# A search among films with (110) faces for a chosen ionisation energy

This search looks among 8 films with (110) faces for an ionisation energy of 4.749 eV within 0.040 eV. Candidates are taken one by one, and each is calculated with r2SCAN+rVV10 in VASP. The crystal structures used here had been relaxed beforehand with PBEsol. The following table collects the band gap of the candidates, as obtained in earlier calculations.

\begin{tabular}{lrrr}
\hline
candidate & crystal structure & film & band gap (eV) \\
\hline
InAs(110) & – & 9 Å, As at the surface & 1.16 \\
Al3Sb2P(110) & – & 13 Å, P at the surface & 0.84 \\
GaBi(110) & zinc blende & 9.0 Å & 0.23 \\
In2SbAs(110) & – & 9 Å, As at the surface & 0.89 \\
In5Sb2P3(110) & – & 10 Å, Sb at the surface & 0.46 \\
CsCl(110) & rock salt & 12.2 Å & 4.90 \\
PbS(110) & rock salt & 12.5 Å & 1.31 \\
Be3Te2Se(110) & – & 12 Å, Se at the surface & 2.02 \\
\hline
\end{tabular}

Earlier results for films with (110) faces show that those with a larger band gap mostly have a higher ionisation energy, and we use this to guide the choice. The search begins with Al3Sb2P(110), for which the ionisation energy is 5.139 eV. This is too high, so we move to a crystal with a smaller band gap: GaBi(110), with 0.23 eV. It gives 4.191 eV. We next take In5Sb2P3(110), whose band gap of 0.46 eV is closest to the linear estimate of 0.59 eV from the last two results. It gives 4.447 eV. After three runs, we stop the search without having found the crystal we were looking for. The rule we followed, together with the values obtained so far, places the wanted band gap between 0.46 eV and 0.84 eV. No candidate left on the list lies in that interval. The nearest value we obtained was 4.447 eV, for In5Sb2P3(110).